This memo records a search among 9 crystals of space group R-3m that contain sulfur for a density of 2.2 g/cm³ within 0.2 g/cm³, calculating one candidate at a time with PBEsol in VASP.

The table below gives the mean atomic mass of every candidate, which is known beforehand.

| candidate | mean atomic mass (u) |
|---|---|
| Mg2BeS3 | 26 |
| LaAgS2 | 78 |
| Li4SO | 13 |
| KLuS2 | 70 |
| MgS | 28 |
| In2Ni3S2 | 67 |
| Sr2SeS | 72 |
| Pb2TeS | 144 |
| Zr2TeS | 86 |

Within crystals of space group R-3m that contain sulfur, earlier results link a higher mean atomic mass to a higher density in most cases. The selection relies on this. Li4SO is calculated first. Its density is 1.8 g/cm³. Since the value falls short of the target, MgS is chosen next for its higher mean atomic mass of 28 u. Result: 2.7 g/cm³. Joining the last two results by a straight line gives a mean atomic mass of roughly 20 u for the target. The closest candidate left is Mg2BeS3, with 26 u. It gives 2.3 g/cm³. This is the crystal sought, and the search ends.